**Searching among crystals that contain lithium for a target electronic permittivity**

The aim is to find which of 12 crystals that contain lithium has an electronic permittivity of 6.460 within 0.200. Calculations with PBEsol in the unnamed plane-wave code treat the candidates one after the other.

For each candidate, the minimum direct gap is known from earlier calculations, as the following table shows.

| candidate | structure | minimum direct gap (eV) |
|---|---|---|
| LiTaO2 | P6_3/mmc | 1.92 |
| LiBr | rock salt | 4.99 |
| LiAgB2S4 | I-4 | 2.35 |
| LiTaO3 | cubic perovskite | 3.10 |
| LiCuIBr | P3m1 | 1.72 |
| LiSiBO4 | I-4 | 6.99 |
| LiO | P6_3/mmc | 2.21 |
| LiScO2 | P6_3/mmc | 3.78 |
| Li4PH | I4_1/a | 1.59 |
| LiAlS2 | P6_3/mmc | 2.31 |
| LiInS2 | I-42d | 2.17 |
| LiBF4 | Cmcm | 8.57 |

The choice of candidates follows a trend seen in earlier results for crystals that contain lithium. In these, a larger minimum direct gap usually comes with a lower electronic permittivity.

The first candidate is LiSiBO4, whose electronic permittivity comes out at 2.756. This is too low, so we turn to a crystal with a smaller minimum direct gap: LiAgB2S4, with a minimum direct gap of 2.35 eV, gives 6.830. A linear estimate from the last two results places the target near a minimum direct gap of 2.77 eV. The nearest remaining candidate, LiTaO3 with 3.10 eV, yields 5.226. The results to date and the search rule narrow the minimum direct gap of the wanted crystal to the range from 2.35 eV to 3.10 eV. No candidate that we have not yet tried falls within it, so the search stops after three runs. The closest value comes from LiAgB2S4, at 6.830.